Reaching a chosen mean nearest-neighbour distance in Ge2Sb4Te7Se (Cm) by adjusting the strain along [010] under uniaxial stress

For Ge2Sb4Te7Se (Cm), the strain along [010] under uniaxial stress giving a mean nearest-neighbour distance of 3.0010 Å within 0.0008 Å is sought through rVV10 calculations in the unnamed code. We considered exclusively the values -2.4, -1.6, -0.8 and 0 %.

The first run, at 0 %, gives 3.0059 Å. The value so far is too high. Since stretching a crystal usually moves its atoms apart, the next run uses -1.6 % and gives 2.9961 Å. Next comes -0.8 %, the setting closest to the linear estimate of about -0.80 %. It gives 3.0009 Å. This lies within the tolerance of the target, so the search ends after three runs.